For Ni4Si3Ge (R3) I look for the biaxial strain in the (0001) plane that brings the strain normal to the plane to −1.1 %, give or take 0.1 %, using PBEsol in VASP 6.6.1. I can only run the calculations at -1, -0.5, +0.5 and +1 %.

I start at −1 %, which gives 1.1 %. A crystal that is stretched in a plane usually gets thinner across it. With the current value too high, that points me to +0.5 %, and the run there gives −0.5 %. The linear estimate from the last two runs is about +1.06 %. Nearest setting available: +1 %. Result: −1.1 %. This is close enough to −1.1 %, and the search ends.